Our aim was to tune the biaxial strain in the (0001) plane until the band gap of SiC (P6_3mc) came within 0.020 eV of 1.865 eV. All runs were done in GPAW with PBEsol. Only the settings 0, +1.5, +3 and +4.5 % were possible for the runs.

The run at 0 % comes out at 2.109 eV.

The value from the first run, at the extreme setting, was too high. With only one direction left to go, we moved on to +1.5 %. This run gave 2.061 eV.

The direction was right but the step too short. At +3 %, further along, the result is 1.858 eV.

That is within the tolerance, so the search stops here.

To hit 1.865 eV exactly, interpolation between the runs suggests a setting of about +2.95 %.